Runs with PBEsol in the unnamed plane-wave code are used to find the share of Ba replaced by Sr that brings the lattice parameter a of BaO (rock salt) to 5.40 Å, within 0.02 Å. The choice is limited to 0, 25, 50, 75 and 100 %, since runs are possible only there.

The first result, at 50 %, is 5.33 Å. The value is too low. With one run the direction is unknown, so a second is made at 100 %, giving 5.12 Å. A straight line through the last two runs reaches the target at about 33 %. The nearest available setting, 25 %, gives 5.41 Å. The result is within the tolerance, and no further run is needed.